## A target surface energy among films with (10-10) faces

Target: a surface energy of 1.398 J/m², within 0.090 J/m², among 15 films with (10-10) faces. Candidates are computed in turn with PET-OMat-S in UPET. Each candidate's mean nearest-neighbour distance, taken from earlier calculations:

| candidate | crystal structure | film | mean nearest-neighbour distance (Å) |
|---|---|---|---|
| Ti3Sn(10-10) | P6_3/mmc | 5.1 Å | 2.71 |
| CoNi(10-10) | R-3m | 4.2 Å | 2.36 |
| RbFeCl3(10-10) | P6_3/mmc | 12.2 Å | 2.66 |
| PtTe(10-10) | NiAs type | 3.7 Å | 2.75 |
| LaZnNi(10-10) | P-62m | 6.3 Å | 2.67 |
| AlSb(10-10) | wurtzite | 7.5 Å | 2.65 |
| CrMo3N4(10-10) | P-3m1 | 4.9 Å | 2.05 |
| GaP(10-10) | wurtzite | 6.6 Å | 2.32 |
| GeSn(10-10) | NiAs type | 7.1 Å | 2.90 |
| RhPb(10-10) | P6/mmm | 16.4 Å | 2.79 |
| Al2Cu(10-10) | CdI2 type | 12.5 Å | 2.51 |
| Ta2VC3(10-10) | P-3m1 | 10.8 Å | 2.07 |
| HfOs2(10-10) | P6_3/mmc | 9.0 Å | 2.66 |
| TiSiC2(10-10) | P6_3mc | 5.5 Å | 1.87 |
| HfTi2N3(10-10) | P-3m1 | 5.3 Å | 1.97 |

Since a larger mean nearest-neighbour distance has mostly meant a lower surface energy for films with (10-10) faces in earlier results, the next candidate is picked by its mean nearest-neighbour distance. The search starts with GeSn(10-10), which gives 0.370 J/m². To go up, the next choice is Al2Cu(10-10), whose mean nearest-neighbour distance of 2.51 Å is smaller. It gives 1.028 J/m². Linear estimate: a mean nearest-neighbour distance of about 2.29 Å. Nearest remaining candidate GaP(10-10) (2.32 Å), result 0.628 J/m². Against the rule of thumb, GaP(10-10) lands further from the target. The mean nearest-neighbour distance alone does not decide the result, and the search continues. Since the result falls short of the target, the next candidate is chosen with a smaller mean nearest-neighbour distance. This is CrMo3N4(10-10), with a mean nearest-neighbour distance of 2.05 Å, and its calculation yields 1.380 J/m². With this result the search has found its crystal, after four runs.